## Search over biaxial strain in the (001) plane for a specified density of LaAlSi (I4_1md)

The aim is to find the biaxial strain in the (001) plane that brings the density of LaAlSi (I4_1md) to 4.573 g/cm³, within a tolerance of 0.010 g/cm³. The calculations are carried out with SevenNet-0 in SevenNet 0.13.0. The accessible settings are limited to -2.4, -1.2, 0, +1.2 and +2.4 %, and the answer is therefore confined to these values.

Starting at 0 %, the calculation yielded 4.690 g/cm³. The present result is too high, and because stretching a crystal usually lowers its density, the appropriate side of the range is clear. The next run, at +1.2 %, returned 4.631 g/cm³. A linear estimate from the last two results places the target near +2.4 %. The run at +2.4 %, the closest setting available, gave 4.569 g/cm³. The result at +2.4 %, 4.569 g/cm³, falls within the tolerance. The target of 4.573 g/cm³ was thus met after three runs.